In this exercise, the pressure is varied until the Fermi velocity of InTe (rock salt) equals 10.402 ×10⁵ m/s within 0.030 ×10⁵ m/s. The values are calculated with PBEsol using GPAW. Calculations are available only at the following settings: 0, 0.5, 1 and 2 GPa.

We begin at 0 GPa, which yields 10.313 ×10⁵ m/s. The first run was placed at one end of the range of settings, and its result came out too low. Only settings on one side are left to try, so the search moves to 0.5 GPa, which gives 10.453 ×10⁵ m/s. Between the neighbouring settings 0 GPa and 0.5 GPa the result passes through the target value 10.402 ×10⁵ m/s, but neither setting brings it within the tolerance. The best available choice is 0.5 GPa, which gives 10.453 ×10⁵ m/s. A linear estimate between the two results places the target near 0.32 GPa.